**Identifying a crystal with the target effective electron mass among crystals of space group C2/m**

The aim is to find, among 10 crystals of space group C2/m, a crystal whose effective electron mass is within 0.01 mₑ of 0.27 mₑ. Each candidate is calculated in turn with PBE in FLEUR. From earlier calculations, the candidates have the following band gaps.

| candidate | band gap (eV) |
|---|---|
| YSc6InN8 | 0.44 |
| Sc10GaInN12 | 0.46 |
| Y2Sc3InN6 | 0.73 |
| Sc4InN5 | 0.76 |
| Y2Sc3GaN6 | 0.48 |
| Na3HF2 | 4.22 |
| Mg5HgO6 | 1.19 |
| Zr3GeO8 | 2.16 |
| Li3SbAs2O6 | 0.60 |
| CsRbLi4I6 | 3.62 |

For crystals of space group C2/m, earlier results indicate that the effective electron mass is mostly larger where the band gap is larger. This guides the choice.

The search begins with Zr3GeO8, with an effective electron mass of 0.62 mₑ. A smaller band gap should lower the result, so YSc6InN8 (0.44 eV) is calculated next, giving 0.28 mₑ. This result is within tolerance of the target, so this is the crystal sought.